## Mg3CdSe2S2 (Cmm2): setting volume per atom by biaxial strain in the (001) plane

At which biaxial strain in the (001) plane does Mg3CdSe2S2 (Cmm2) reach a volume per atom of 24.70 Å³, within 0.02 Å³? Runs with PBEsol in GPAW answer this. We can compute at -0.75, 0, +0.75 and +1.5 %, and at no setting in between.

The first calculation, at +0.75 %, returns 24.83 Å³. As stretching a crystal usually gives it more volume, a value that is too high calls for a step toward -0.75 %. That run gives 24.63 Å³. Straight-line estimate: -0.22 %. Next run at 0 %, the nearest available, returns 24.74 Å³. The search ends without a match. The target of 24.70 Å³ falls between the results for -0.75 % and 0 %, two neighbouring settings, and both miss the tolerance. 0 % comes closest, with 24.74 Å³. Linear interpolation puts the target near -0.27 %.